Problem: at which share of Pb replaced by Sn does the density of Pb3O4 (P4_2/mbc) reach 6.52 g/cm³, within 0.07 g/cm³? We answer this with calculations using r2SCAN in the unnamed plane-wave code. The calculations are limited to the settings 0, 16.7, 66.7, 75 and 100 %.

Start with a run at 0 %. This gives 8.67 g/cm³. The first setting lies at the end of the range. Its value is too high. So the search continues on the one side that is left, with 66.7 %. This gives 6.73 g/cm³. A linear estimate from the last two runs gives about 73.9 %. The nearest setting we can use is 75 %. There the value is 6.55 g/cm³. The value matches the target within the tolerance. The search is complete after three runs.